Which of these 13 crystals of space group C2/m has a Debye temperature of 289.31 K, within 20.00 K? We calculate the Debye temperature one candidate at a time with PBEsol in VASP.

We already have the volume per atom for all candidates from earlier calculations. Here they are.

```
candidate,volume per atom (Å³)
Ba2Cu2O3,20.49
Na2AlCoO4,9.37
Ca2Mg4Te3S3,23.59
BaSn2PbS4,26.39
VMoSi4,12.92
YScInN3,12.73
ScGaCu2O4,11.82
YSc2Al3N6,10.45
PbGeO3,13.77
In2Si2O7,12.05
ZnIn,20.09
GeSn3O8,11.48
Sr2AgAuO4,15.38
```

In earlier results for crystals of space group C2/m, the Debye temperature was mostly lower where the volume per atom was larger. This tells us which candidate to try next. The first candidate is ZnIn, and its Debye temperature comes out as 191.05 K. Since that is too low, we choose Sr2AgAuO4, with a smaller volume per atom of 15.38 Å³, and obtain 286.49 K. That matches the target 289.31 K within the tolerance, so this is the crystal we wanted.